# Control of the volume per atom of Hf2TiSiO8 (I-4m2) by biaxial strain in the (001) plane

LDA calculations with GPAW locate the biaxial strain in the (001) plane giving Hf2TiSiO8 (I-4m2) a volume per atom of 11.290 Å³ (tolerance 0.020 Å³). The accessible settings are restricted to -1, 0, +1 and +2 %.

At 0 %, the result is 11.149 Å³. The result so far is too low. Given that stretching a crystal usually gives it more volume, +1 % is run next and yields 11.301 Å³. The result lies within tolerance, so the search stops after two runs.